The aim is to find, among 11 crystals of two elements, one with a refractive index of 1.54 within 0.04. Candidates are calculated one at a time with PBEsol in Quantum ESPRESSO 7.5. The table below lists the band gap for each candidate, taken from earlier calculations.

```
candidate,structure,band gap (eV)
GeO2,P6_322,3.3
TiO2,I4_1/amd,2.1
SrCl2,I4_1/amd,5.5
RbN3,P4/mmm,3.7
SiC3,P3m1,1.0
SrO,rock salt,3.2
BeSe,zinc blende,2.5
WN2,P-6m2,1.1
Na2Te,antifluorite,2.0
Al2O3,P3_121,3.6
Y2O3,P-3m1,4.2
```

Among crystals of two elements, a larger band gap has in earlier results mostly gone with a lower refractive index. The search makes use of this.

The search begins with TiO2. Its refractive index is calculated as 2.58.

The value lies above the target. The next candidate has a larger band gap: Y2O3, at 4.2 eV, which gives 2.12.

Since the result is too high, SrCl2 is chosen next for its larger band gap of 5.5 eV. The result is 1.56.

This matches the target of 1.54 within the tolerance, so the search is complete.